The aim is to find, among 9 crystals of space group C222, a crystal whose Young's modulus is 223.6 GPa within 9.0 GPa. We use PET-OMat-S in UPET and calculate one candidate at a time.

Here are the formation energies of the candidates, from calculations done before.

```
candidate    formation energy (eV/atom)
Zr3HfSi4Ge4                     -0.5214
NiCuSn8                         -0.0525
Ta2NbSi2Ge4                     -0.3257
V2Zn5Pt                         -0.0753
In2SbP                           0.0993
Hf8C5N                          -0.9884
In3AsP2                         -0.2274
NiAgSn8                         -0.0460
NiAuSn8                         -0.1039
```

The choice is guided by a trend seen in earlier results for crystals of space group C222: a higher formation energy mostly means a lower Young's modulus. For V2Zn5Pt, the first candidate, the Young's modulus is 115.0 GPa. Too low, so we pick a lower formation energy. For Zr3HfSi4Ge4, with -0.5214 eV/atom, we get 196.7 GPa. The result is below the target. Next is Hf8C5N, with a lower formation energy of -0.9884 eV/atom, which gives 307.2 GPa. The search ends here without a match. Going by the results so far and the rule that guided the search, the crystal we want should have a formation energy between -0.9884 eV/atom and -0.5214 eV/atom, but none of the candidates we have not yet tried falls in that range. The closest result was that of Zr3HfSi4Ge4, at 196.7 GPa.